Calculations with PBEsol in CP2K locate the biaxial strain in the (001) plane that brings the density of CeO2 (fluorite) to 7.089 g/cm³, within 0.020 g/cm³. The computed data cover only the settings -2, -1, 0, +1 and +2 %.

A first calculation at 0 % yields 7.190 g/cm³.
With the current value too high, the search moves to +1 %, because stretching a crystal usually lowers its density. This setting gives 7.092 g/cm³.
The target of 7.089 g/cm³ is thus met within the tolerance.